The aim is to find the pressure at which the band gap of AlBN2 (Pmm2) equals 2.62 eV to within 0.01 eV. Calculations were performed with rev-vdW-DF2 in CP2K. All crystal structures were relaxed beforehand with r2SCAN+D3(BJ). The computed settings are restricted to 0, 1.5, 3 and 4.5 GPa.

The search starts at 3 GPa, with a result of 2.59 eV. Since the result falls short of the target and one run does not indicate the direction, a second calculation was made at 4.5 GPa. It yields 2.63 eV. This meets the target within the tolerance, so the search terminates. Interpolation between the runs places exactly 2.62 eV at about 4.13 GPa.